**The pressure required for a target lattice parameter b in TaPtIrW (Pmm2)**

At which pressure does TaPtIrW (Pmm2) attain a lattice parameter b of 4.5738 Å, to within 0.0040 Å? This was determined from SevenNet-0 calculations performed with SevenNet. Calculations are available only at the following settings: 0, 4, 8 and 12 GPa.

The first run, at 0 GPa, gives 4.5996 Å.

Because pressure usually shortens the lattice parameters, a value that is too high indicates on which side the target lies. The next run was therefore made at 8 GPa and yielded 4.5475 Å.

A straight line through the last two runs reaches the target at about 4.0 GPa. The nearest available setting, 4 GPa, gives 4.5724 Å.

The result is within the tolerance, so no further runs were required.